Search over biaxial strain in the (0001) plane for a chosen maximum zone-centre phonon frequency without LO shift of Al3GaO6 (R3)

The aim was to find the biaxial strain in the (0001) plane at which the maximum zone-centre phonon frequency without LO shift of Al3GaO6 (R3) reached 716 cm⁻¹, within 2 cm⁻¹. Calculations with LDA in the unnamed plane-wave code were used. Runs were possible only at -1.5, -0.75, 0, +0.75 and +1.5 %.

Run 1 was made at -0.75 % and gave 747 cm⁻¹. One run above the target left the direction open, so the next was made at 0 %. It gave 736 cm⁻¹. A straight line through the last two runs reached the target at about +1.36 %. The nearest available setting, +1.5 %, gave 715 cm⁻¹. As this lay within the tolerance, the search stopped here, having used three runs.